### Searching among crystals of space group Imm2 for a crystal with a given formation energy

Here I look among 13 crystals of space group Imm2 for one with a formation energy of -0.405 eV/atom within 0.060 eV/atom, calculating each candidate in turn with SevenNet-l3i5 in SevenNet 0.13.0.

For each candidate I already know the volume per atom from earlier calculations:

```
candidate     volume per atom (Å³)
In8Sb6AsP                   34.405
Al3Ga2As5                   23.747
Mg3Se2S                     25.614
YScGaN3                     12.189
HfAl2Cu2SnO8                11.384
Ga4InSb5                    30.935
Ga3SbAs2                    25.625
Al2In3Sb3As2                31.183
In3As2N                     23.797
HfIn2Cu2SnO8                13.239
HfGa2Cu2SnO8                11.945
Hf2TiCN2                    11.353
Al2Ga3AsP4                  21.277
```

In earlier results for crystals of space group Imm2, the formation energy is mostly higher when the volume per atom is larger. This tells me which candidate to try.

First I calculate In8Sb6AsP: -0.133 eV/atom. The result is above the target. Next I try Ga4InSb5, whose volume per atom is smaller (30.935 Å³), and obtain -0.125 eV/atom. Contrary to the rule of thumb, Ga4InSb5 brings me further from the target. I note that the volume per atom is not all that counts and carry on. To bring the value down I need a smaller volume per atom, so I calculate Ga3SbAs2 (25.625 Å³) and find -0.263 eV/atom. A linear estimate from the last two results gives a volume per atom of about 20.161 Å³. The closest remaining candidate is Al2Ga3AsP4 (21.277 Å³), which yields -0.498 eV/atom. The straight line through the last two results crosses the target at a volume per atom of about 22.998 Å³. I therefore calculate Al3Ga2As5 (23.747 Å³), which gives -0.443 eV/atom. This is the crystal I was looking for, found after five runs.